**Finding the right biaxial strain in its plane for a chosen film height in TiSe2 (single layer)**

The question here is which biaxial strain in its plane brings the film height of TiSe2 (single layer) to 3.03 Å, within 0.01 Å. We answer it with PBE calculations in CP2K 2026.2. The possible settings are -1.2, 0, +1.2 and +2.4 %. Runs at other values are not an option.

We start at 0 % and get 3.10 Å. That is too high, and a single run does not show which way to go, so the next run is at +1.2 %. It gives 3.07 Å.

Drawing a straight line through the last two results puts the target near +2.8 %. We take +2.4 %, the closest setting on offer, and get 3.03 Å. That is within the tolerance, so the search ends here after three runs.